Search over share of Li replaced by Pt for a target maximum gap near the Fermi level in Li2PNO6 (R32)

Calculations with PBE in SIESTA 5.4.2 were used to establish at which share of Li replaced by Pt the maximum gap near the Fermi level of Li2PNO6 (R32) comes to 0.52 eV, with a tolerance of 0.04 eV. The runs are restricted to the settings 0, 7.14, 12.5 and 25 %.

The first setting tested was 12.5 %, giving 0.59 eV. A value above the target was obtained, and one run alone gives no direction, so 0 % was tried next, with the result 2.60 eV. As the value moved away from the target, a setting on the opposite side, 25 %, was tried next, yielding 0.50 eV. This lies within the tolerance, and the search was completed.